Aim: find the pressure at which the lattice parameter c of BiO2 (P4_2/mnm) reaches 3.5273 Å, within 0.0010 Å. Calculations with r2SCAN in VASP answer this. Runs are possible only at 0, 2, 4 and 8 GPa.

The search starts at 0 GPa. The result is 3.5396 Å. The value so far is too high. Since pressure usually shortens the lattice parameters, the next setting is 4 GPa. It gives 3.5242 Å. The target lies between the results at 0 GPa and 4 GPa. The next run is at 2 GPa, between them. It gives 3.5312 Å. Settings 2 GPa and 4 GPa are neighbours. Their results bracket 3.5273 Å, but neither lies within the tolerance. No setting in between is available. Best result: 4 GPa, with 3.5242 Å. Estimate from a straight line: about 3.1 GPa.